For CsKH2F4 (I422), the volume per atom depends on biaxial strain in the (001) plane. The aim is a value of 16.091 Å³, within 0.030 Å³. The calculations are done with PET-OMAD-S in UPET. The settings at which a calculation may be performed are restricted to -1.5, -0.75, 0, +0.75 and +1.5 %.

At +0.75 %, the first run yields 16.257 Å³. So far the result was too high. It is known that stretching a crystal usually gives it more volume. That pointed to −0.75 % as the next setting. The run gave 15.937 Å³. The last two runs give a straight line. That line hits the target at roughly −0.03 %. So the next run is at 0 %. It yields 16.094 Å³. This is within the tolerance. The search ends here.

The next table gathers the runs. Each row is one run, in the order it was made.

```
strain (%)  volume per atom (Å³)
0.75                      16.257
−0.75                     15.937
0                         16.094
```